## Solving for strain along [010] under uniaxial stress at a prescribed density of Ga3AlN4 (Amm2)

Question: at which strain along [010] under uniaxial stress does the density of Ga3AlN4 (Amm2) reach 5.392 g/cm³, within 0.004 g/cm³? Answered by calculations with r2SCAN in VASP. Restriction: the setting is limited to -1, 0, +1 and +2 %.

The first run is at +2 % and gives 5.368 g/cm³. The value is too low. Given that stretching a crystal usually lowers its density, the appropriate next setting is +1 %. The run with +1 % gives 5.393 g/cm³. This is close enough to the target, and the search ends here after two runs. Interpolation between the runs places exactly 5.392 g/cm³ at about +1.04 %.